Which of 13 point defects in crystals that contain aluminium has a maximum gap near the Fermi level of 3.0 eV, within 0.2 eV? The maximum gap near the Fermi level is calculated with PBEsol in the unnamed plane-wave code for one candidate at a time. The distance to the site's neighbours of every candidate is known from previous calculations and is collected in the following table.

| candidate | crystal structure | defect | mean distance to neighbours (Å) |
|---|---|---|---|
| ScAlN2 | P3m1 | O-doped, cell of 36 atoms | 1.999 |
| Al3Ga2As5 | R3m | Sn-doped, cell of 30 atoms | 2.647 |
| ZnAlGaSe4 | I-4 | Cd-doped, cell of 35 atoms | 2.608 |
| AlGaCu2S4 | I-42m | 25% Zn | 2.326 |
| AlGa2P3 | P3m1 | Pb-doped, cell of 36 atoms | 2.651 |
| AlGaInP3 | C2 | Ge-doped, cell of 36 atoms | 2.401 |
| AlGa2InAs4 | P-4m2 | Cd-doped, cell of 32 atoms | 2.594 |
| YAl3B4O12 | R32 | In-doped, cell of 40 atoms | 1.957 |
| MgAl2O4 | Cmcm | Ga-doped, cell of 70 atoms | 1.986 |
| Al4C3 | R-3m | Tl-doped, cell of 49 atoms | 2.088 |
| YAlO3 | R32 | 16.7% N | 2.094 |
| AlGaSbP | Cm | Zn-doped, −1.5% biaxial strain in the (10-10) plane, cell of 36 atoms | 2.460 |
| AlGa2As3 | Imm2 | Te-doped, +0.75% biaxial strain in the (001) plane, cell of 30 atoms | 2.693 |

The choice of candidates rests on earlier results for point defects in crystals that contain aluminium: in these, a larger distance to the site's neighbours usually comes with a smaller maximum gap near the Fermi level.

The calculation for the first candidate, Ge-doped AlGaInP3, yields 1.0 eV.

This is too low, so a crystal with a smaller distance to the site's neighbours comes next: O-doped ScAlN2, with a distance to the site's neighbours of 1.999 Å. It gives 3.1 eV.

With this result the search is complete after two runs, and this crystal is the one sought.